The question considered here is which biaxial strain in the (10-10) plane gives Sc3AlN4 (R-3m) a density of 4.282 g/cm³, to within 0.007 g/cm³. It is answered with PBEsol calculations carried out in Quantum ESPRESSO 7.5. The set of settings at which calculations were possible is limited to -0.75, 0, +0.75 and +1.5 %.

The starting point is 0 %, for which the calculation returns 4.333 g/cm³. The search has so far produced a value that is too high. As stretching a crystal usually lowers its density, the next run is made at +0.75 %, which returns 4.286 g/cm³. This lies within the tolerance around the target of 4.282 g/cm³, and the search ends after two runs.